Among 10 crystals of space group Imma that contain oxygen, we seek one with a lattice parameter a of 5.88 Å within 0.05 Å. The lattice parameter a is calculated for one candidate at a time with PBE+U in VASP 6.6.1. The candidates and their known mean atomic mass are listed as follows.

```
candidate   mean atomic mass (u)
MnZnInO4                      43
Sm2MnSbO7                     54
CrFe2O4                       33
LiZrFeO4                      31
VCrFeO4                       32
Mn3NiSi2O8                    29
LiCoSnO4                      36
MnInFeO4                      41
LiVAlO4                       21
YMn2BiO7                      47
```

Among crystals of space group Imma that contain oxygen, previous calculations indicate that a higher mean atomic mass generally accompanies a larger lattice parameter a, and the selection is made accordingly.

1. The initial candidate, LiVAlO4, returns a lattice parameter a of 5.79 Å.
2. With the result too low, Mn3NiSi2O8 is selected for its higher mean atomic mass (29 u). Its calculated value is 5.88 Å.

Accordingly, this is the crystal in question, and the search ends here.